# Search for a target maximum atomic spin moment among crystals of the CdI2 type

The target was a maximum atomic spin moment of 1.699 μB, within 0.040 μB, and the candidates were 8 crystals of the CdI2 type. I calculated them one at a time with PBEsol in Quantum ESPRESSO. For each candidate, the mean nearest-neighbour distance from earlier calculations is shown in the table.

| candidate | mean nearest-neighbour distance (Å) |
|---|---|
| CoIr2 | 2.56 |
| NiPt2 | 2.58 |
| FeCo2 | 2.44 |
| Ni2Pt | 2.48 |
| Co2Ru | 2.47 |
| Co2Ni | 2.43 |
| Ni2Pd | 2.47 |
| Co2Cu | 2.41 |

For crystals of the CdI2 type, a larger mean nearest-neighbour distance had mostly gone with a smaller maximum atomic spin moment in earlier results. I chose candidates with that in mind. My first pick was Ni2Pd, with a result of 0.786 μB. The result fell short, so the next pick was Co2Cu, which has a smaller mean nearest-neighbour distance (2.41 Å). That gave 1.677 μB. That matched the target of 1.699 μB within the tolerance, which made this crystal the answer.